Finding the thickness of a film with (11-20) faces that gives InSb (wurtzite) a chosen mean nearest-neighbour distance

Let's find the thickness of a film with (11-20) faces at which the mean nearest-neighbour distance of InSb (wurtzite) hits 2.843 Å, within 0.001 Å. We use SevenNet with SevenNet-0 for each run. The list of possible settings is short: 4.7, 7, 9.4 and 11.7 Å. Nothing outside that list can be run.

At 11.7 Å, our first calculation comes out at 2.845 Å. Starting at the edge of the available settings gave a value above what we want. Nothing lies past that edge, so the search can only continue inward, with 7 Å. That run gives 2.834 Å.

Since the results at 7 Å and 11.7 Å fall on opposite sides of the target, we go to 9.4 Å, between the two. That gives 2.843 Å. Close enough, so no further runs are needed.